Here the pressure serves as the setting to be tuned. The goal is a lattice parameter c of 13.94 Å for Ti2InC (P6_3/mmc), within 0.02 Å, as calculated with PET-OMAD-S in UPET. The calculations are available only at the following settings: 0, 2.5, 5, 7.5 and 10 GPa.

The first run, at 7.5 GPa, gives 13.76 Å. The value obtained so far was too low. It is known that pressure usually shortens the lattice parameters. The next run therefore used 2.5 GPa, on the side this points to. It gave 13.93 Å. The target was 13.94 Å, and this result lies within the tolerance. The search therefore ends.